Matching a required minimum direct gap among crystals that contain indium

Among 12 crystals that contain indium, which one reaches a minimum direct gap of 1.596 eV within 0.070 eV? PBEsol calculations in CP2K test one candidate at a time. The table gives the formation energy of the candidates, known from earlier calculations.

| candidate | structure | formation energy (eV/atom) |
|---|---|---|
| ScInSi2O7 | C2 | -2.74 |
| GaInBi2O6 | P-6m2 | -1.32 |
| In3IBr2 | P-6m2 | -0.67 |
| Al2GaInP4 | R3m | -0.46 |
| ScGa2InO6 | P-3m1 | -2.27 |
| Al2GaInAs3P | Amm2 | -0.33 |
| ScZnInC2 | P-4m2 | 0.54 |
| Sc3In2N5 | C2/m | -1.20 |
| ScIn3O6 | Cm | -2.01 |
| Ba2VInO6 | Fm-3m | -2.51 |
| ScGa2InS6 | P-3m1 | -0.88 |
| Al2GaInO6 | P-6m2 | -2.03 |

Earlier results for crystals that contain indium show that those with a higher formation energy mostly have a smaller minimum direct gap. This guides the choice among the candidates.

For the first candidate, ScZnInC2, the minimum direct gap comes out as 0.307 eV. The result is too low. A crystal with a lower formation energy follows, ScGa2InS6 at -0.88 eV/atom, and gives 0.443 eV. This is too low, so the next candidate has a lower formation energy: ScGa2InO6, at -2.27 eV/atom. It gives 2.119 eV. A straight line through the last two results puts the target at a formation energy of about -1.84 eV/atom. Of the crystals left, ScIn3O6 comes nearest (-2.01 eV/atom) and gives 1.659 eV. This is the crystal that was looked for, and the search stops here.